**Search over biaxial strain in the (110) plane for a target minimum optical phonon frequency in AlSb (zinc blende)**

The target is a minimum optical phonon frequency of 317.06 cm⁻¹ for AlSb (zinc blende), within 0.80 cm⁻¹. To find the biaxial strain in the (110) plane that gives it, runs with PBEsol in VASP were made. Runs are restricted to -1.5, -0.75, +0.75 and +1.5 %, and no intermediate settings can be computed.

The search begins at -0.75 %, which gives 314.54 cm⁻¹. Too low so far. A single run cannot show the direction, so the next run is at +1.5 %, which gives 301.60 cm⁻¹.

A straight line through the last two runs reaches the target at about -1.19 %. The nearest available setting is -1.5 %, which gives 317.03 cm⁻¹. With 317.03 cm⁻¹ at -1.5 %, the target of 317.06 cm⁻¹ is met after three runs.